**Films with (11-20) faces: selection by surface energy**

This section searches 14 films with (11-20) faces for one with a surface energy of 0.82 J/m² to within 0.08 J/m², calculating the surface energy of each candidate in turn with PBEsol in GPAW.

The mean nearest-neighbour distance of each candidate, known from earlier calculations, is listed below.

```
candidate          crystal structure   film  mean nearest-neighbour distance (Å)
VAlC2(11-20)                     R3m  4.9 Å                                1.859
Ga3InC3(11-20)                 P-6m2  8.6 Å                                2.004
AlCuAg(11-20)                   P3m1  5.6 Å                                2.499
Al2InP3(11-20)                  P3m1  7.9 Å                                2.370
AlGaBi2(11-20)                  P3m1  8.9 Å                                2.721
Bi(11-20)                       R-3m  4.5 Å                                3.022
Sn2TeSe(11-20)                  R-3m  6.5 Å                                2.921
Hg3Te2Se(11-20)                 P3m1  9.0 Å                                2.689
Hg2TeS(11-20)                   P3m1  4.4 Å                                2.524
Be2GaCo4Ge(11-20)               R-3m  9.6 Å                                2.316
SrAl2Si2(11-20)                P-3m1  6.3 Å                                2.609
Li4AlCu2Ag(11-20)               R-3m  4.2 Å                                2.516
Cs2NaBr3(11-20)                P-3m1  7.1 Å                                3.210
LiNbS2(11-20)               P6_3/mmc  5.0 Å                                2.409
```

For films with (11-20) faces, earlier results indicate that the surface energy is mostly lower when the mean nearest-neighbour distance is larger. This is used to select candidates.

Bi(11-20) is taken first. Result: 0.33 J/m². Since the result falls short of the target, the search turns to Hg3Te2Se(11-20), whose mean nearest-neighbour distance is smaller, at 2.689 Å. Its result is 0.16 J/m². The rule fails for Hg3Te2Se(11-20), whose result is further from the target. The mean nearest-neighbour distance is not all that counts. Since the result falls short of the target, the search turns to Al2InP3(11-20), whose mean nearest-neighbour distance is smaller, at 2.370 Å. Its result is 0.83 J/m². This meets the target within the tolerance, and the search among the crystals ends here.